Finding the pressure that gives Si3SnC4 (P-43m) a target density

For Si3SnC4 (P-43m), the density should come to 4.732 g/cm³, within 0.010 g/cm³. Calculations with r2SCAN in GPAW determine the pressure needed. Calculations are available only at the following settings: 0, 4, 8 and 12 GPa.

We start at 0 GPa and obtain 4.482 g/cm³. So far the result is too low. It is known that pressure raises the density. The search therefore continues with 8 GPa and obtains 4.652 g/cm³. Drawing a straight line through the last two results puts the target near 11.8 GPa. At the nearest setting, 12 GPa, the result is 4.731 g/cm³. This lies within the tolerance of the target, so the search ends after three runs.